For HfNiGe2 (Pmn2_1), we look for the biaxial strain in the (100) plane that gives a strain normal to the plane of 2.45 % within 0.20 %. Each run is a calculation with PBEsol in VASP 6.6.1. Runs are available at -3, -1.5, +1.5 and +3 % and at no other settings.

The run at +3 % serves as a starting point and gives −2.29 %. The value obtained so far is too low. Since a crystal that is stretched in a plane usually gets thinner across it, the next run uses +1.5 %, which gives −1.14 %. A straight line through the last two runs reaches the target at about −3.2 %. The nearest available setting is −3 %, which gives 2.46 %. The result falls within the tolerance, and the search stops after three runs.